Goal: find among 12 crystals that contain titanium a crystal whose volume per atom is 14.4 Å³, within 0.3 Å³. Each candidate was calculated separately with r2SCAN in VASP. For each candidate, the mean atomic mass was known beforehand:

```
candidate          mean atomic mass (u)
TiO2 (Imm2)                       26.62
TiNi (P2_1/m)                     53.28
Ti3Au (I4/mmm)                    85.14
Ti3C2 (P-3m1)                     33.52
TiO2 (P4_2/nmc)                   26.62
TiAl3 (P1)                        32.20
Ti3S2 (R32)                       41.54
TiRh (CsCl type)                  75.39
TiTe2 (CdI2 type)                101.02
TiO (WC type)                     31.93
Ti3Pt5 (R-3m)                    139.88
TiAl3 (I4/mmm)                    32.20
```

The choice followed earlier results for crystals that contain titanium, in which a higher mean atomic mass was mostly accompanied by a larger volume per atom. We started with Ti3C2, which gave 12.1 Å³. The result fell short of the target, so we went to TiNi, whose mean atomic mass of 53.28 u is higher. It gave 13.6 Å³. Following a straight line through the last two points, we aimed for a mean atomic mass of about 63.82 u. The nearest remaining crystal, TiRh at 75.39 u, gave 14.8 Å³. Between 53.28 u and 75.39 u was where the mean atomic mass of the wanted crystal should have been, according to the search rule and the results collected. When the search ended, no candidate left untried had a mean atomic mass in that range. The result nearest to it came from TiRh, at 14.8 Å³.